Objective: find the biaxial strain in the (001) plane at which the maximum zone-centre phonon frequency without LO shift of HgBr2 (P4_2/nmc) reaches 171.28 cm⁻¹ within 0.50 cm⁻¹. Each run is a PET-MAD-S 1.6+D3(BJ) calculation in UPET 0.3.1. Runs are available only at the following settings: -3, -2, -1 and 0 %.

The first run is made at 0 % and gives 160.84 cm⁻¹. The first run used a setting at one end of the available range and gave a value below the target. Only settings on one side remain. The next run uses -2 % and gives 167.92 cm⁻¹. The last two results, joined by a straight line, put the target near -2.9 %. The run is made at -3 %, the closest available setting, and gives 171.41 cm⁻¹. This meets the target within the tolerance, which concludes the search.

All runs described above are listed below in order of execution.

```
strain (%)	max. phonon at Γ, no LO shift (cm⁻¹)
0	160.84
-2	167.92
-3	171.41
```